Target: a uniaxial stress of -2.141 GPa for BeTe (zinc blende), within 0.300 GPa. Calculations with r2SCAN in the unnamed code search over strain along [110] under uniaxial stress. Available settings for runs: -2.4, -1.2, +1.2 and +2.4 %, and none in between.

At -2.4 %, the result is -2.785 GPa. The value so far is too low. Since more stretching needs more tensile stress, the next run uses +1.2 %, which gives 1.244 GPa.

The results at -2.4 % and +1.2 % bracket the target. At -1.2 %, between them, the result is -1.337 GPa. The search ends without a match. The target of -2.141 GPa falls between the results for -2.4 % and -1.2 %, both outside tolerance. -2.4 % comes closest with -2.785 GPa, and linear interpolation puts the target at about -1.9 %.